**Searching crystals that contain tantalum for a target transverse speed of sound**

Among 8 crystals that contain tantalum, one with a transverse speed of sound of 4.24 km/s is sought. The tolerance is 0.09 km/s. Candidates are calculated one after the other with SevenNet-l3i5 in SevenNet 0.13.0.

The mean atomic mass needs no calculation here. The known values are listed below.

```
candidate   structure  mean atomic mass (u)
Ta2Al3Ir     P6_3/mmc                105.84
LuTa2InO8          P2                 64.97
LaTaN2F2       Cmc2_1                 64.31
Ta6Nb            C2/m                168.37
TaIr2MoSi2     Pmc2_1                119.58
TaNbC            P3m1                 95.29
Ti6TaWC8         P2/m                 46.75
Ta3VCN3          P3m1                 80.98
```

Earlier results cover crystals that contain tantalum. In them, a lower transverse speed of sound usually accompanies a higher mean atomic mass. That trend guides which candidate comes next.

The opening candidate is Ta6Nb, with a result of 1.12 km/s. The result is below the target. So a crystal with a lower mean atomic mass comes next: LaTaN2F2, at 64.31 u. It yields 2.14 km/s. The value falls short. A lower mean atomic mass should help. Ti6TaWC8 has 46.75 u and gives 4.64 km/s. In total, three runs were made. None produced the wanted crystal. Judging by the results and the guiding rule, the mean atomic mass sought lies between 46.75 u and 64.31 u. No remaining candidate has a mean atomic mass in that span. The closest value, 4.64 km/s, belongs to Ti6TaWC8.